**Search over biaxial strain in its plane for a given work function in TiSnSe4 (single layer)**

The aim is to find the biaxial strain in its plane at which the work function of TiSnSe4 (single layer) comes to 5.86 eV, within 0.01 eV, using PBE calculations in VASP 6.6.1. The accessible settings are limited to -1.6, -0.8, 0, +0.8 and +1.6 %, and no intermediate values can be run.

Starting at 0 %, the result is 5.81 eV. To find the direction, a second run is made at -1.6 %, because the first value is too low. The result is 5.68 eV. Drawing a straight line through the last two results points to about +0.62 %. At +0.8 %, the nearest setting available, the result is 5.86 eV. That result lies within the tolerance, so the search stops here after three runs.

In order of execution, the runs discussed so far are summarized below.

```
strain (%)  work function (eV)
0                         5.81
-1.6                      5.68
0.8                       5.86
```